Among 10 crystals of three elements, one with a Fermi velocity of 9.79 ×10⁵ m/s within 0.30 ×10⁵ m/s is sought. Candidates are calculated one after another using MVS in VASP. Before these calculations, the structures had been relaxed using r2SCAN. The candidates and their previously known mean atomic mass are as follows.

```
candidate  structure  mean atomic mass (u)
Ti2InN           R3m                  56.1
Ti2SiN           R3m                  34.5
Pt2SeS        P4/mmm                 125.3
Ti2GaN           R3m                  44.9
Cu2AgPt       I4/mmm                 107.5
Cu2AgAu       I4/mmm                 108.0
Pt2TeSe       P4/mmm                 149.2
Pt2SeO        P4/mmm                 121.3
Ti2AlN           R3m                  34.2
AlFeCo2      Heusler                  50.2
```

Among crystals of three elements, a higher mean atomic mass has in earlier results mostly gone together with a higher Fermi velocity, and the selection follows this relation. The first candidate is Cu2AgAu, with a Fermi velocity of 11.99 ×10⁵ m/s. This is too high, so a crystal with a lower mean atomic mass is taken next: Ti2InN, whose mean atomic mass is 56.1 u. It gives 2.92 ×10⁵ m/s. Joining the two latest results by a straight line gives a mean atomic mass of roughly 95.4 u for the target. Among those left, Cu2AgPt (107.5 u) is nearest, and its result is 9.85 ×10⁵ m/s. The result matches the target of 9.79 ×10⁵ m/s within the tolerance, so this is the crystal that was looked for.